# Adjustment of the effective hole mass of WMoTe2Se2 (Imm2) by variation of the strain along [001] under uniaxial stress

It is to be determined at which strain along [001] under uniaxial stress an effective hole mass of 1.172 mₑ ± 0.008 mₑ is obtained for WMoTe2Se2 (Imm2). PBE+D3(BJ) calculations are run in VASP for this. The runs are restricted to 0, +1, +2 and +3 %.

The first run is made at 0 %, and 1.283 mₑ is obtained.

Too high a value was returned by the first run, made at an extreme setting. This left settings on a single side, of which +2 % was taken next. It gave 1.177 mₑ. This result is accepted, as it falls within the tolerance of the target. The search required two runs.